Which of 9 crystals of space group I4mm has an effective electron mass of 0.564 mₑ, within 0.010 mₑ? To answer this, the effective electron mass is calculated candidate by candidate at the PBE level using GPAW.

The candidates are listed below together with their band gap, as obtained in earlier calculations.

```json
[
  {"candidate": "Cs2SnI5Cl", "band gap (eV)": 0.4},
  {"candidate": "LaLuMgO4", "band gap (eV)": 3.0},
  {"candidate": "HfWO5", "band gap (eV)": 1.6},
  {"candidate": "CaLaAlO4", "band gap (eV)": 3.1},
  {"candidate": "LaAlPbO4", "band gap (eV)": 2.4},
  {"candidate": "LuMgAlO4", "band gap (eV)": 1.3},
  {"candidate": "LuYMgO4", "band gap (eV)": 3.2},
  {"candidate": "ScBiSO2", "band gap (eV)": 1.7},
  {"candidate": "SrHf2PbO6", "band gap (eV)": 3.4}
]
```

For crystals of space group I4mm, earlier data suggest that the effective electron mass is mostly larger where the band gap is larger, which is used to direct the search.

1. Cs2SnI5Cl is calculated first and gives 0.297 mₑ.
2. With the value too low, a larger band gap is sought, and LaLuMgO4 (3.0 eV) is selected. It returns 0.573 mₑ.

The target is reproduced within the tolerance, and this crystal is accordingly selected.